For Ge2N2O (Imm2) I look for the biaxial strain in the (100) plane that brings the minimum direct gap to 2.98 eV, give or take 0.02 eV, using PBEsol+D3(BJ) in GPAW. Before these calculations I had relaxed all crystal structures with PBEsol. My calculations are restricted to -1, 0, +1 and +2 %, so the answer has to come from those runs.

Run 1, at -1 %, gives 3.23 eV. My first run was at one end of the range of settings, and its value came out too high. That leaves only settings on one side, so I ran +1 % next. It gives 2.97 eV.

This is close enough to 2.98 eV, and the search ends. For exactly 2.98 eV, interpolation between the runs gives a setting of about +0.92 %.